At which biaxial strain in the (111) plane does the band gap of CsI (rock salt) reach 4.88 eV, within 0.01 eV? This is answered here by calculations with HSE06@PBE in GPAW 26.7.0. The crystal structures had been relaxed with PBEsol before these calculations. For reference, the available settings are 0, +1, +2 and +3 %, and no others.

At 0 %, the first calculation yields 4.94 eV. A value above the target at the outermost setting leaves settings on one side only. The next, +1 %, yields 4.91 eV. From the last two runs, a linear estimate gives roughly +2.0 %. The next run is at +2 %, the nearest available setting, with a result of 4.87 eV. This falls within the tolerance, so the search is complete.